# Finding a desired band gap among crystals of space group C222

The goal is a band gap of 3.207 eV, within 0.200 eV. We test 10 crystals of space group C222 one by one, using PBE in Quantum ESPRESSO. The structures come from an earlier relaxation with PBEsol.

The known mean atomic masses of the candidates are as follows.

\begin{tabular}{lr}
\hline
candidate & mean atomic mass (u) \\
\hline
HfTi3O8 & 37.5 \\
Hf2CO6 & 51.7 \\
Hf2SnO6 & 63.5 \\
W2MoSi6 & 70.2 \\
HfV3Si4Ge4 & 61.2 \\
HfSi2O6 & 36.7 \\
In8AuPd & 122.2 \\
AgAuPb8 & 196.2 \\
ZrTi2O6 & 31.4 \\
ZrSi2O6 & 27.0 \\
\hline
\end{tabular}

For crystals of space group C222, mean atomic mass and band gap mostly move in opposite directions in earlier results. A higher mean atomic mass therefore suggests a smaller band gap.

The first candidate is Hf2CO6. Its band gap comes out at 4.435 eV. Too high, so a crystal with a higher mean atomic mass is tried: Hf2SnO6, at 63.5 u, which gives 3.737 eV. A straight line through the last two results puts the target at a mean atomic mass of about 72.5 u. Of the remaining candidates, W2MoSi6 comes nearest, at 70.2 u. It gives 0.000 eV. The search ended without a match. The results so far and the search rule place the wanted mean atomic mass between 63.5 u and 70.2 u. No untried candidate falls in that range. The closest result was that of Hf2SnO6, at 3.737 eV.